# Cd4Te2SeS (Pmm2): adjusting share of Cd replaced by Mg to reach a chosen formation energy

The question here is which share of Cd replaced by Mg gives Cd4Te2SeS (Pmm2) a formation energy of -0.82 eV/atom, within 0.03 eV/atom. We calculate the formation energy with PET-MAD-S 1.6+D3(BJ), using UPET 0.3.1. For this question, the available settings are 0, 25, 50, 75 and 100 %, and we cannot compute any values in between.

The first run, at 100 %, gives -1.30 eV/atom. I start at one end of the range, and the result falls short. This leaves settings on one side only. With 75 %, the value becomes -1.13 eV/atom.

A straight line through the last two runs reaches the target at about 29 %. The nearest available setting is 25 %, which gives -0.82 eV/atom. Since the value is within the tolerance, the search ends.